Our target is a shear modulus of 130 GPa, with a tolerance of 1 GPa, somewhere among 11 crystals of space group Pmmm that contain oxygen. We calculate the candidates one by one with rigid-ion Morse in LAMMPS.

We start from the mean nearest-neighbour distance of the candidates, taken from earlier calculations and collected in the table below.

| candidate | mean nearest-neighbour distance (Å) |
|---|---|
| ZrSiGe2O8 | 1.876 |
| TiSnO4 | 1.984 |
| BaSrZrTiO6 | 2.162 |
| ZrGeO4 | 1.956 |
| SiGeSn6O16 | 1.943 |
| BaSrTiSnO6 | 2.154 |
| TiSiO4 | 1.859 |
| Ti2SiSnO8 | 1.902 |
| TiGeO4 | 1.912 |
| GeSnO4 | 1.936 |
| Si3SnO8 | 1.825 |

In earlier results for crystals of space group Pmmm that contain oxygen, the shear modulus has mostly been lower where the mean nearest-neighbour distance is larger, so the mean nearest-neighbour distance serves as a guide for picking candidates. We start with TiGeO4, which gives 146 GPa. Since the value is too high, we pick ZrGeO4, whose mean nearest-neighbour distance is larger at 1.956 Å. The calculation gives 122 GPa. A linear estimate based on the last two results points to a mean nearest-neighbour distance of about 1.941 Å. The nearest candidate still available is SiGeSn6O16, with 1.943 Å. It gives 119 GPa. Against the rule of thumb, SiGeSn6O16 takes us further from the target. Clearly other factors matter besides the mean nearest-neighbour distance, so the search continues. Since the value is too low, we pick GeSnO4, whose mean nearest-neighbour distance is smaller at 1.936 Å. The calculation gives 130 GPa. Its result is within the tolerance, so the search stops here with this crystal as the answer.